To locate the pressure at which LaBr3 (P6_3/m) attains a lattice parameter c of 4.4991 Å within 0.0004 Å, we performed r2SCAN calculations in VASP at several settings. Within the present set of calculations, the setting can take only the values 0, 1, 2 and 3 GPa, and values in between are not accessible.

The search opens with a run at 0 GPa, which gives 4.5073 Å. As the current result is too high and pressure usually shortens the lattice parameters, the search continues on the side this indicates, with 2 GPa. That run gives 4.5033 Å. Since the previous step was in the right direction but too short, we proceed to 3 GPa, where the result is 4.4989 Å. The result therefore agrees with the target of 4.4991 Å within the tolerance, and no further runs are needed. If the runs are interpolated, the setting at which the value is exactly 4.4991 Å comes to about 2.95 GPa.